The aim here is to find the share of Sn replaced by Pb at which SnTe (rock salt) has a Poisson's ratio of 0.2454, within 0.0009, using PBE calculations in Quantum ESPRESSO 7.5. Only the settings 0, 25, 50, 75 and 100 % are available for runs in this workflow.

We start at 75 %, which gives 0.2412. The result falls short of the target. To establish the direction, a further run is made at 100 %, returning 0.2451. With this value inside the tolerance, the workflow finishes.